We look for the biaxial strain in the (001) plane at which ZnIn2Se4 (I-4) has a band gap of 1.051 eV, within 0.002 eV, using PBE+D3(BJ) calculations in GPAW. All structures were taken after a relaxation with PBEsol. Calculations are available only at the following settings: -2, -1, 0, +1 and +2 %.

The search begins at 0 %, with a result of 1.029 eV. The result falls short of the target. A second run at +1 %, needed to find the direction, yields 1.052 eV. That falls within the tolerance, which ends the search. It took two runs in total. Between the runs, an interpolation places 1.051 eV at about +0.96 %.